Out of 10 crystals of space group Ama2, we look for one with an effective electron mass of 0.458 mₑ, within 0.030 mₑ, and compute the effective electron mass one candidate at a time with r2SCAN in VASP 6.6.1.

From earlier calculations we already have the minimum direct gap of each candidate, and we put them in a table.

| candidate | minimum direct gap (eV) |
|---|---|
| Ag2GePbSe4 | 1.399 |
| Sr2SnS4 | 3.086 |
| BaMgSe2O7 | 1.016 |
| MgAg2SnS4 | 0.768 |
| BaHgGeSe4 | 1.639 |
| Ag2GePbO4 | 1.908 |
| CdAg2SnS4 | 0.400 |
| Ag2GePbTe4 | 0.846 |
| BaMgTe2O7 | 2.731 |
| Ga2HgS4 | 1.057 |

Earlier results for crystals of space group Ama2 show that those with a larger minimum direct gap mostly have a larger effective electron mass. We use that to pick which candidate to try. We begin with Ga2HgS4 and get 0.237 mₑ. Since we're below the target, we try BaHgGeSe4, with its larger minimum direct gap of 1.639 eV. It gives 0.473 mₑ. This crystal meets 0.458 mₑ, and we need to look no further.